**Tuning the lattice parameter a of PbSe (rock salt) by share of Pb replaced by Cd**

The question is which share of Pb replaced by Cd brings the lattice parameter a of PbSe (rock salt) to 5.7847 Å, with a tolerance of 0.0300 Å. It is answered with optB88-vdW calculations in CP2K. Results can be obtained for 0, 25, 50, 75 and 100 %, and for no setting in between or beyond.

A first run at 50 % yields 6.0455 Å. The value is too high. A single run gives no direction, so a second run follows at 75 %, giving 5.9049 Å. Fitting a straight line to the last two results puts the target near 96 %. The run is made at 100 %, the nearest available setting, giving 5.7664 Å. With this result the target of 5.7847 Å is met within the tolerance, after three runs in total.